## Finding the biaxial strain in the (001) plane that gives AlGaInN3 (Cm) the wanted mean nearest-neighbour distance

Goal: the biaxial strain in the (001) plane that brings the mean nearest-neighbour distance of AlGaInN3 (Cm) to 1.9468 Å, within 0.0005 Å. Each run is a calculation with PBEsol in VASP 6.6.1. The setup allows runs at -1.5, -1, -0.5 and 0 %, with no settings in between or beyond these.

The run at 0 % comes out at 1.9500 Å. The value so far is too high. Since stretching a crystal usually moves its atoms apart, the next run moves to -0.5 %, which gives 1.9465 Å. With this result inside the tolerance, the search is complete after two runs. An interpolation between runs gives about -0.457 % for exactly 1.9468 Å.